We want the pressure that brings the band gap of Y2GaInS6 (P-6m2) to 1.450 eV. A deviation of up to 0.010 eV is accepted. The runs use HSE06@PBE, in GPAW 26.7.0. The geometries come from an earlier relaxation with r2SCAN. We can only run the calculations at 0, 1.5, 3, 4.5 and 6 GPa.

A first calculation at 3 GPa gives 1.353 eV. That is too low. A second point is needed to see the trend. At 1.5 GPa the value is 1.297 eV. A straight line through the last two runs reaches the target at about 5.6 GPa. The nearest setting available is 6 GPa. It gives 1.447 eV. This meets the target of 1.450 eV. We stop here.